To identify the pressure giving a minimum direct gap of 1.865 eV (tolerance 0.008 eV) for W2SeS3 (Cm), we performed GLLB-SC calculations in GPAW at several settings. Structural relaxation had been carried out with PBE+D3(BJ) before the present calculations. Runs are available at 0, 1, 2, 3 and 4 GPa and at no other settings.

At 0 GPa, the calculated value is 1.918 eV.

Since the first run was made at an extreme setting and the value obtained was too high, the remaining settings all lie on one side. Of these, 2 GPa is the next, and it gives 1.822 eV.

From the last two runs, a linear estimate puts the target at approximately 1.1 GPa. At 1 GPa, the closest available setting, the value is 1.862 eV.

This lies within the tolerance, and the search ends here.